This section follows a search among 13 crystals of four elements for a density of 5.580 g/cm³, within 0.300 g/cm³, in which the candidates are calculated one at a time with PBEsol in VASP.

Each candidate's mean atomic mass is known beforehand, as the following table shows.

| candidate | mean atomic mass (u) |
|---|---|
| LaTaN2O (Fmmm) | 72.8 |
| YZnGaO4 (R3m) | 41.1 |
| Hf4Mo2CN5 (P-3m1) | 82.3 |
| YBiTeSe (R3m) | 126.1 |
| Y2AlInN4 (P3m1) | 47.0 |
| Co2NiCu4Ir (P4/mmm) | 77.9 |
| RbTlPtI6 (F-43m) | 138.5 |
| Sb4SeS3I4 (Pm) | 97.5 |
| Li5AgSO2 (P4/mmm) | 23.0 |
| In8AgAuPd2 (P422) | 119.7 |
| GaIn3As2P2 (R3m) | 78.2 |
| Al4SbPN2 (Pmm2) | 36.1 |
| CoNiRuSi6 (I4mm) | 43.0 |

In earlier results for crystals of four elements, the mean atomic mass and the density have mostly risen together, so that a higher mean atomic mass points to a higher density. This serves as a guide for the search.

Taking In8AgAuPd2 as the first candidate, we obtain a density of 9.575 g/cm³.

To bring the result down, a crystal with a lower mean atomic mass is chosen, namely LaTaN2O at 72.8 u, and it yields 9.352 g/cm³.

Since the result exceeds the target, we turn to a lower mean atomic mass and take Li5AgSO2, with 23.0 u, which gives 2.955 g/cm³.

Taking the last two results as lying on a straight line, one expects the target near a mean atomic mass of 43.4 u. We therefore calculate CoNiRuSi6, whose mean atomic mass of 43.0 u is the closest left, and obtain 5.347 g/cm³.

With this value inside the tolerance, the crystal in question has been found.